### Share of In replaced by Al as a control on the elastic constant C12 of ScIn3O6 (R3)

Our target is an elastic constant C12 of 169.85 GPa for ScIn3O6 (R3), within 0.90 GPa. We vary the share of In replaced by Al and calculate each setting with PBEsol in VASP. We treat the settings as a discrete list: 0, 33.3, 66.7 and 100 %. A run at any value outside this list is not possible.

Our first setting is 66.7 %. It gives 167.56 GPa.

The result is below the target. To find the direction, we run at 0 % as well, and obtain 152.11 GPa.

The value drifts the wrong way, so we switch to the other side with 100 % and obtain 171.92 GPa.

No available setting meets the tolerance. The target of 169.85 GPa falls between 66.7 % and 100 %, of which 100 % comes closer with 171.92 GPa. Interpolating linearly between them, we expect the target at roughly 84 %.